The biaxial strain in the (0001) plane that brings NbV2N3 (P-6) to the wanted density

The task is to find the biaxial strain in the (0001) plane at which NbV2N3 (P-6) has a density of 6.339 g/cm³, within 0.010 g/cm³. I use r2SCAN calculations in VASP for it. Keep in mind that the setup allows 0, +0.75, +1.5 and +2.25 % and nothing else.

The first result, at 0 %, is 6.498 g/cm³. At this point the result is too high, and stretching a crystal usually lowers its density. That points to +1.5 %, and the run there gives 6.345 g/cm³. That result is close enough to 6.339 g/cm³, and the search ends after two runs.